## Li3Ni3TeO8 (R-3m): volume per atom as controlled by biaxial strain in the (0001) plane

Using PBEsol in VASP, the biaxial strain in the (0001) plane was adjusted from run to run to bring the volume per atom of Li3Ni3TeO8 (R-3m) to 9.432 Å³, within 0.020 Å³. The available settings are limited to -2.4, -1.6, -0.8 and 0 %.

The search begins at 0 %, which yields 9.788 Å³.
The value so far is too high. Since stretching a crystal usually gives it more volume, the next run used −1.6 %, which gave 9.559 Å³.
A straight line through the last two runs reaches the target at about −2.49 %. The nearest available setting is −2.4 %, which gives 9.445 Å³.
The result falls within the tolerance, which completes the search.